Sought is the crystal among 9 crystals of space group Fm-3m with a density of states near the Fermi level of 0.598 states/eV per atom, within 0.050 states/eV per atom. The density of states near the Fermi level is calculated one candidate at a time with PBEsol in VASP. The crystal structures were relaxed with PBE before these calculations. Known values of the mean atomic mass for all candidates are as follows.

| candidate | mean atomic mass (u) |
|---|---|
| MnFeCo6 | 58 |
| MnFePt6 | 160 |
| Y2AlRuO6 | 40 |
| Ni3Pd | 71 |
| La2MnFeO6 | 48 |
| La2MnCoO6 | 49 |
| Tl2WCl6 | 89 |
| Ba2ZnOsO6 | 63 |
| La2TiFeO6 | 48 |

For crystals of space group Fm-3m, earlier calculations indicate that the density of states near the Fermi level is mostly higher where the mean atomic mass is higher. Candidates are selected with this in mind.

La2TiFeO6 is calculated first, giving 0.274 states/eV per atom. Since the value is too low, Ni3Pd is calculated next for its higher mean atomic mass of 71 u. The result is 1.648 states/eV per atom. From a straight line through the two latest results, a mean atomic mass of about 53 u is expected. Of the remaining crystals, La2MnCoO6 (49 u) is nearest, giving 0.497 states/eV per atom. This is too low, so a crystal with a higher mean atomic mass is taken next: MnFeCo6, with 58 u. It gives 1.512 states/eV per atom. No crystal meeting the target of 0.598 states/eV per atom was found. The results and the search rule place the required mean atomic mass in the interval from 49 u to 58 u, and this interval is not reached by any candidate not yet computed. The result closest to it was that of La2MnCoO6, with 0.497 states/eV per atom.